For 12 crystals that contain sulfur, the aim is to find one with a band gap of 4.264 eV (tolerance 0.100 eV). The band gap was obtained one candidate at a time, using G0W0@HSE06 in VASP. Geometries were taken from a previous relaxation with r2SCAN. Values of mean atomic mass are known in advance for all candidates and are shown below.

\begin{tabular}{lr}
\hline
candidate & mean atomic mass (u) \\
\hline
Ga2InAg3S6 (C2/m) & 64.2 \\
TiSnS4 (I-4) & 49.1 \\
MgZnS2 (R3m) & 38.5 \\
LiIrS2 (P-3m1) & 65.8 \\
CuInS2 (I-42d) & 60.6 \\
AlGaTeS2 (Cc) & 57.7 \\
Mg2GeSnS6 (R3) & 43.2 \\
Hf3SnS8 (P2) & 75.9 \\
CdAg2SnS4 (Ama2) & 71.9 \\
ZnS (zinc blende) & 48.7 \\
CdS (P6\_3mc) & 72.2 \\
Al2TeS2 (I4\_1md) & 49.1 \\
\hline
\end{tabular}

Since earlier results for crystals that contain sulfur show that a smaller band gap is mostly found together with a higher mean atomic mass, the candidates were chosen accordingly.

1. The first candidate is CuInS2, for which a band gap of 0.983 eV is obtained.
2. To bring the result up, MgZnS2 was tried, having a lower mean atomic mass of 38.5 u. It gives 4.310 eV.

With the target of 4.264 eV matched within tolerance, the search ends at this crystal after two runs.